In this example, runs with r2SCAN in VASP are made at different settings of biaxial strain in the (001) plane until the minimum direct gap of Na3ScF6 (P2_1/c) lies within 0.009 eV of 8.011 eV. The structures were not relaxed with the method used here but were obtained earlier with PBEsol. Only the settings -2, -1, 0, +1 and +2 % can be computed.

Starting at 0 %, the calculation gives 7.911 eV. The value is too low. To learn which way it moves, a second run is made at -2 %, and the result is 8.010 eV. The result lies within the tolerance of the target value, and the search stops after two runs.